At what pressure does Sn2Pb3O7 (I4/mmm) reach a band gap of 1.82 eV, within 0.03 eV? I addressed this with a series of optB88-vdW calculations in CP2K. Calculations can be carried out only at the following settings: 0, 5, 10 and 15 GPa.

I began at 10 GPa and obtained 2.04 eV.

The result is too high, but one point cannot show the direction of change, so I added a run at 0 GPa. This gave 1.62 eV.

From a linear estimate through the last two points, the target should lie at roughly 4.8 GPa. I chose 5 GPa as the nearest available setting, which gave 1.84 eV.

The result agrees with the target within the tolerance, and the search was complete after three runs.